Question: which pressure brings the band gap of ZnCO3 (R-3c) to 4.395 eV, within 0.005 eV? We use r2SCAN calculations in VASP 6.6.1 to find out. Before these calculations, the structures were relaxed with a different method, PBEsol. Pick the setting from this list: 0, 5, 10, 15 and 20 GPa. Other values cannot be run.

The first run is at 0 GPa. It gives 4.336 eV.
The result of the first run, at an end setting, is too low. This leaves settings on one side only. So 10 GPa is the next choice. It gives 4.428 eV.
A straight line through the last two runs reaches the target at about 6.4 GPa. The nearest available setting is 5 GPa. It gives 4.398 eV.
This is close enough to 4.395 eV. We stop after three runs.